### Pressure needed for a given lattice parameter a of InI (Cmcm)

For InI (Cmcm), the pressure is adjusted until the lattice parameter a comes to 4.6643 Å, within 0.0090 Å. The lattice parameter a is calculated with LDA in GPAW. Runs are available only at 0, 1, 2, 3 and 4 GPa.

At 3 GPa, the first run gives 4.5680 Å. So far the result is too low. Because pressure usually shortens the lattice parameters, the search moved to 1 GPa. That run gave 4.6384 Å. The last two runs, joined by a straight line, point to about 0.3 GPa. The next run is at 0 GPa, the nearest setting. It gives 4.6830 Å. The settings 0 GPa and 1 GPa are neighbours. The target of 4.6643 Å lies between their results. Neither result is within the tolerance. The closer one is 0 GPa, with 4.6830 Å. A straight line between the two results reaches the target at about 0.4 GPa.